For 14 crystals of four elements, the aim was to find one with a minimum direct gap of 0.98 eV, within 0.10 eV. The minimum direct gap was obtained one candidate at a time, with r2SCAN+rVV10 in VASP 6.6.1. Before these calculations, the structures were relaxed with rVV10. Below, each candidate is given with its mean atomic mass, which was known in advance.

| candidate | structure | mean atomic mass (u) |
|---|---|---|
| GeBi2Sb2S7 | P3m1 | 79.88 |
| ScTaPb2O6 | Pmm2 | 73.63 |
| NbSn2BiO6 | Pmm2 | 63.53 |
| GeBi2Sb2Te7 | P3m1 | 135.61 |
| GeBi3SbTe7 | P3m1 | 142.88 |
| Ba2NbBiO6 | Pmm2 | 67.25 |
| TaPb2BiO6 | Pmm2 | 90.03 |
| ZrSnSeS3 | P3m1 | 64.18 |
| GeBi2Sb2Se7 | P3m1 | 107.24 |
| GeBi3SbSe7 | P3m1 | 114.51 |
| SnBiSbTe4 | R3m | 137.12 |
| SrPbPI | Pmm2 | 113.17 |
| ScGe2SbTe5 | P3m1 | 105.55 |
| TiSnPb2O6 | P4mm | 67.70 |

The candidates were chosen with the help of earlier results for crystals of four elements, in which a higher mean atomic mass mostly goes together with a smaller minimum direct gap.

First, GeBi2Sb2Se7 was calculated, with a result of 0.31 eV.

To bring the result up, TaPb2BiO6 was taken next, as its mean atomic mass of 90.03 u is lower. It gave 1.87 eV.

The last two results, joined by a straight line, reach the target at a mean atomic mass of about 99.85 u. The candidate nearest to this, ScGe2SbTe5 (105.55 u), gave 0.42 eV.

No crystal meeting the criteria was identified in three runs. A mean atomic mass in the range 90.03 u to 105.55 u is indicated by the results and by the rule used for the search, but no candidate that has not yet been tried lies in that range. The best result, 0.42 eV, was obtained for ScGe2SbTe5.